Our task concerns GaAlAs2 (C222). We look for the biaxial strain in the (010) plane at which its density is 4.20 g/cm³, within 0.01 g/cm³. The calculations use PBE and run in VASP. Keep in mind that only a few settings are available. They are -1.5, 0, +1.5 and +3 %.

Our starting point is 0 %. There the calculation gives 4.33 g/cm³.

The current value is too high. Here the physics helps, since stretching a crystal usually lowers its density. The next setting is therefore +3 %. It gives 4.19 g/cm³. We have hit the target within the tolerance. The search is over.